This brief searches 11 films that contain tellurium for one whose ionisation energy is 5.583 eV, to within 0.050 eV. Each candidate is calculated in turn with PBE, using SIESTA 5.4.2. The band gap of each candidate is known from earlier calculations and is listed below.

```
candidate          crystal structure    film  band gap (eV)
Pb4TeS3(100)                    C2/m   7.1 Å            0.5
Cd4HgTe5(100)                   Imm2   7.0 Å            1.5
MgZnTe2(11-20)                  P3m1   4.5 Å            3.1
ZnTe(10-10)                 wurtzite   7.5 Å            1.8
Sb2Te2Se(010)                     Pm  14.7 Å            0.4
PdTeSe(11-20)                   P3m1   4.0 Å            0.4
MgZn3Te2S2(11-20)               P3m1   8.3 Å            2.2
Mg2Cd3Te4Se(010)                  Cm   4.6 Å            2.5
ScCuTe2(11-20)                  P3m1   8.5 Å            1.0
Bi2Sb2Te3Se3(010)                 Cm   6.3 Å            0.2
Ag2Te(010)                    P2_1/c   4.5 Å            0.5
```

Earlier results for films that contain tellurium show that those with a larger band gap mostly have a higher ionisation energy. This guides the choice of candidates.

We start with MgZnTe2(11-20), which gives 5.730 eV. Too high. A smaller band gap should help, so Mg2Cd3Te4Se(010) (2.5 eV) comes next and yields 5.697 eV. Since the value is too high, we turn to MgZn3Te2S2(11-20), with a smaller band gap of 2.2 eV. The result is 5.457 eV. No match was found. The expected band gap lies between 2.2 eV and 2.5 eV, based on the results collected and on the rule that steered the search. None of the candidates not yet tried falls inside this interval. The one that came closest was Mg2Cd3Te4Se(010), with 5.697 eV.